Among 11 crystals of two elements, the one with a mean nearest-neighbour distance of 2.62 Å, within 0.03 Å, was sought. The mean nearest-neighbour distance was calculated for one candidate at a time at the rVV10 level with Quantum ESPRESSO.

For each candidate, the mean atomic mass is already known and is given in the table below.

| candidate | structure | mean atomic mass (u) |
|---|---|---|
| InAs | zinc blende | 95 |
| SiC | rock salt | 20 |
| PbI2 | P6_3mc | 154 |
| Sb3As | Cm | 110 |
| AuO2 | rutile | 76 |
| TaW7 | Im-3m | 183 |
| WS2 | P6_3/mmc | 83 |
| AlN | rock salt | 20 |
| MoS2 | P6_3/mmc | 53 |
| AlPt | CsCl type | 111 |
| HfO2 | P4_2/nmc | 70 |

Among crystals of two elements, a higher mean atomic mass has been found in earlier results to go mostly with a larger mean nearest-neighbour distance, and the selection was guided accordingly.

The first candidate was AlPt, for which a mean nearest-neighbour distance of 2.70 Å was obtained. As the value was too high, InAs was taken next because of its lower mean atomic mass of 95 u. A value of 2.68 Å was obtained. A straight line through the last two results put the target at a mean atomic mass of about 47 u. Of the candidates left, MoS2 came nearest, at 53 u, and gave 2.44 Å. According to a linear estimate, the target corresponded to a mean atomic mass of about 84 u. The next candidate was WS2 (83 u), which gave 2.44 Å. The search did not yield the wanted crystal. According to the rule followed and the results collected, its mean atomic mass should lie between 83 u and 95 u. No candidate that remains untried has a mean atomic mass in this interval. The closest result was obtained for InAs, for which 2.68 Å was computed.